### A target longitudinal speed of sound among crystals of space group P4/nmm that contain bismuth

Which of these 8 crystals of space group P4/nmm that contain bismuth reaches a longitudinal speed of sound of 2.729 km/s? A miss of up to 0.090 km/s is allowed. We compute the longitudinal speed of sound of one candidate after another, using PBEsol in VASP 6.6.1. The table shows the mean nearest-neighbour distance for every candidate, taken from earlier calculations.

```
candidate  mean nearest-neighbour distance (Å)
RbZnBi                                    3.11
NaMgBi                                    3.05
CsMgBi                                    3.28
KMgBi                                     3.20
NbSiBi                                    2.73
TaSiBi                                    2.73
KCdBi                                     3.21
CsZnBi                                    3.15
```

Among crystals of space group P4/nmm that contain bismuth, a larger mean nearest-neighbour distance mostly goes with a lower longitudinal speed of sound. We use this to choose the next candidate.

Start with KMgBi. The calculated longitudinal speed of sound is 2.950 km/s. A larger mean nearest-neighbour distance should bring the value down. So we try CsMgBi, at 3.28 Å. The result is 2.430 km/s. The last two results, joined by a straight line, point to a mean nearest-neighbour distance of roughly 3.23 Å. Next: KCdBi (3.21 Å), result 2.451 km/s. The search ends here without a match. The results so far and the rule behind the search suggest that the wanted crystal should have a mean nearest-neighbour distance between 3.20 Å and 3.21 Å. None of the untried candidates falls in that range. The closest result was that of KMgBi, at 2.950 km/s.